# The biaxial strain in the (110) plane at which Cd2SiSnP4 (I-4) reaches a given mean nearest-neighbour distance

The question here is what biaxial strain in the (110) plane brings the mean nearest-neighbour distance of Cd2SiSnP4 (I-4) to 2.385 Å, within 0.002 Å. Runs with mBEEF in VASP are used to find it. Calculations exist at -2.4, -1.2, 0, +1.2 and +2.4 %. Settings in between were not run.

The search starts at -1.2 %, where the result is 2.353 Å.

We know that stretching a crystal usually moves its atoms apart. With the value so far too low, the next run is placed at +1.2 %. It gives 2.375 Å.

A straight line through the last two runs reaches the target at about +2.3 %. The nearest available setting is +2.4 %, which gives 2.384 Å.

The result is within the tolerance, so the search stops here.